## Solving for biaxial strain in the (001) plane: the strain normal to the plane of Cs2Au2Br5Cl (Fmm2)

The task: find the biaxial strain in the (001) plane at which Cs2Au2Br5Cl (Fmm2) has a strain normal to the plane of -0.656 %, to within 0.080 %. We compute with PET-OMat-S in UPET. Runs are possible at -3, -1.5, +1.5 and +3 %, and at no other setting.

A first run at +3 % returns -0.898 %.

The current result is too low. We use the fact that a crystal that is stretched in a plane usually gets thinner across it and choose +1.5 % as the next setting. This run gives -0.510 %. Neither +1.5 % nor +3 % gives a result within the tolerance, although the target -0.656 % lies between them and no setting exists in between. The best available choice is +1.5 %, with -0.510 %. A linear estimate puts the target near +2.1 %.